The question is which of 11 crystals that contain selenium has a minimum direct gap of 1.7 eV, within 0.1 eV. I calculate the minimum direct gap with HSE06@PBE in GPAW, one candidate at a time. Structural relaxation was done separately, with PBE+D3(BJ), before the calculations reported here. The mean atomic mass is already known for every candidate and is listed below.

```
candidate	mean atomic mass (u)
Mo2TeSe2S (P3m1)	84.9
Zr2Se3S (P-3m1)	75.2
Al6TeSe2S3 (Cm)	45.3
Bi2Se2O (P4/nmm)	118.4
Bi2Sb2Te3Se3 (Pm)	128.1
Hf2SnSe6 (P-3m1)	105.5
GaInSeS (P-3m1)	73.9
ZrHfSeS5 (Pm)	63.6
GeSnSe2S2 (Pm)	68.9
WTeSe (P3m1)	130.1
Al2SeS (P6_3mc)	41.2
```

Earlier results for crystals that contain selenium show that those with a higher mean atomic mass mostly have a smaller minimum direct gap. This relation guides the choice among the candidates. First run: GaInSeS, giving 1.3 eV. Since the result is below the target, I picked a crystal with a lower mean atomic mass: GeSnSe2S2, at 68.9 u. It gives 1.0 eV. The rule of thumb fails for GeSnSe2S2, whose result is further from the target. I note that mean atomic mass is not decisive and go on. Since the result is below the target, I picked a crystal with a lower mean atomic mass: Al2SeS, at 41.2 u. It gives 3.1 eV. The straight line through the last two results meets the target near a mean atomic mass of 59.7 u, so I ran ZrHfSeS5, whose mean atomic mass of 63.6 u is the closest left. It gives 1.6 eV. That matches the target of 1.7 eV, and the search ends after four runs.